**Searching crystals that contain selenium for a wanted minimum direct gap**

The goal is a minimum direct gap of 1.896 eV, within 0.080 eV. The candidates are 12 crystals that contain selenium. We compute them one by one using HSE06@PBE in GPAW 26.7.0. Before these calculations, the crystal structures had been relaxed. The method for that was r2SCAN. Each candidate comes with a known mean atomic mass. The table shows these values.

\begin{tabular}{lr}
\hline
candidate & mean atomic mass (u) \\
\hline
Mg3Zn3Se5S (Cm) & 58.00 \\
MgZn5Se3S3 (P3m1) & 57.02 \\
MgZn2Se3 (Imm2) & 65.33 \\
Cd3SeS2 (R3) & 80.05 \\
MgCdHgSe3 (P3m1) & 95.70 \\
Zn3CdTe2Se2 (Pm) & 90.21 \\
ZnCd5SeS5 (Cm) & 72.23 \\
KAuSe (Cmcm) & 105.01 \\
MgCd2Te2Se (Cm) & 97.22 \\
Zn5SeS4 (Cm) & 53.41 \\
Cd5PbSe3S3 (P3m1) & 91.86 \\
Pb2TeSe (P4mm) & 155.24 \\
\hline
\end{tabular}

For crystals that contain selenium, a higher mean atomic mass mostly goes with a smaller minimum direct gap. That is what earlier results show. So it guides which candidate we pick.

1. Take Cd3SeS2 first. It gives 1.732 eV.
2. We fell short. So we pick ZnCd5SeS5, which has a lower mean atomic mass of 72.23 u. The result is 1.928 eV.

This meets 1.896 eV within the tolerance. So the search has found its crystal.